# The biaxial strain in the (001) plane that gives BaSrTi2O6 (Amm2) a chosen density

The task is to find a biaxial strain in the (001) plane for BaSrTi2O6 (Amm2). At that biaxial strain in the (001) plane, the density should be 5.509 g/cm³, within 0.020 g/cm³. Calculations with PBEsol in the unnamed plane-wave code answer this. The settings at which a calculation may be performed are restricted to -2.4, -1.2, 0, +1.2 and +2.4 %.

A first calculation at 0 % gives 5.659 g/cm³.

So far the result was too high. It is known that stretching a crystal usually lowers its density. That pointed to +1.2 % as the next setting. The run gave 5.562 g/cm³.

The last two runs give a straight line. That line hits the target at roughly +1.9 %. So the next run is at +2.4 %. It yields 5.464 g/cm³.

The available settings cannot reach 5.509 g/cm³. The target lies between the results of the neighbours +1.2 % and +2.4 %. Each result is outside the tolerance. The nearer one belongs to +2.4 %: 5.464 g/cm³. On a straight line, the target would be reached at about +1.8 %.